We are looking for a bulk modulus of 72.81 GPa, within 7.00 GPa, among 13 crystals that contain zirconium. The bulk modulus is calculated for one crystal at a time, with PET-MAD-S 1.6 in UPET.

Here is the volume per atom of each candidate, taken from earlier calculations.

```json
[
  {"candidate": "MgZr2Hf", "structure": "Pmm2", "volume per atom (Å³)": 22.462},
  {"candidate": "ZrHfTi2Ge4", "structure": "Pmm2", "volume per atom (Å³)": 17.301},
  {"candidate": "ZrAg", "structure": "P4/mmm", "volume per atom (Å³)": 19.834},
  {"candidate": "Zr2W3N5", "structure": "P-6m2", "volume per atom (Å³)": 10.939},
  {"candidate": "Zr4GeC3", "structure": "P-43m", "volume per atom (Å³)": 18.750},
  {"candidate": "ZrTaNb4N6", "structure": "P3m1", "volume per atom (Å³)": 10.885},
  {"candidate": "ZrTi2Nb2N5", "structure": "R3m", "volume per atom (Å³)": 10.557},
  {"candidate": "Zr3HfC2N2", "structure": "Cm", "volume per atom (Å³)": 12.473},
  {"candidate": "Zr2HfTiN4", "structure": "Imm2", "volume per atom (Å³)": 11.302},
  {"candidate": "Zr4HgGeC2", "structure": "P-6m2", "volume per atom (Å³)": 17.308},
  {"candidate": "ZrTaN2", "structure": "P-6m2", "volume per atom (Å³)": 11.198},
  {"candidate": "Ca4Zr3HfTe12", "structure": "P-1", "volume per atom (Å³)": 31.195},
  {"candidate": "MgZrTlIr", "structure": "F-43m", "volume per atom (Å³)": 18.558}
]
```

This trend holds for crystals that contain zirconium in earlier results: a larger volume per atom mostly comes with a lower bulk modulus. It helps us decide which candidate to try.

First up is ZrTi2Nb2N5, with a result of 239.66 GPa. That's above the target. Next is MgZr2Hf, whose volume per atom is larger at 22.462 Å³, and it gives 70.33 GPa. This crystal fits the target, and the search is done.